### Screening of crystals of space group P4/mmm for a target band gap

Which of 8 crystals of space group P4/mmm has a band gap of 1.59 eV, to within 0.07 eV, is determined by calculating one candidate after another with PBEsol0 in VASP. Structural relaxation was carried out with r2SCAN before the calculations reported here. The following table gives the known mean atomic mass of each candidate.

| candidate | mean atomic mass (u) |
|---|---|
| Sr2ScTaO6 | 49.71 |
| Sc5GaN6 | 31.55 |
| BaTiAl2O6 | 33.52 |
| Mg2TeSe | 63.80 |
| YSc5N6 | 33.14 |
| Sc5AlN6 | 27.98 |
| Cs2SrV4O12 | 39.43 |
| Sc5InN6 | 35.30 |

The choice of the next candidate was guided by earlier results for crystals of space group P4/mmm, according to which the band gap mostly rises with the mean atomic mass.

A first calculation is performed for Cs2SrV4O12 and yields a band gap of 4.84 eV.

As the value exceeds the target, a candidate with a lower mean atomic mass is chosen, namely Sc5AlN6 (27.98 u), which yields 1.63 eV.

As this value lies within the tolerance of the target, the search among the crystals was concluded with this candidate.